# Searching crystals of two elements for a target Debye temperature

In this example we had 11 crystals of two elements and wanted to find one with a Debye temperature of 381.6 K, within 7.0 K. We calculated the Debye temperature with PBE+D3(BJ) in Quantum ESPRESSO 7.5, one candidate at a time. We already had the mean atomic mass of all candidates, as shown in the table below.

```
candidate           mean atomic mass (u)
BaCl2 (P-62m)                         69
TeSe11 (C2)                           83
ZnO (wurtzite)                        41
InAs (zinc blende)                    95
LuS (rock salt)                      104
InN (rock salt)                       64
ZnO (zinc blende)                     41
LaS (rock salt)                       85
InP (zinc blende)                     73
InN (zinc blende)                     64
BaCl2 (Pnma)                          69
```

We used a trend seen in earlier results for crystals of two elements: those with a higher mean atomic mass mostly had a lower Debye temperature. This guided which candidate we picked. Our first calculation was for TeSe11, which gave 210.2 K. We were below the target. Following the rule of thumb, we tried ZnO (wurtzite), whose mean atomic mass of 41 u is lower. The result was 383.0 K. That was close enough, and we had found the crystal we were after.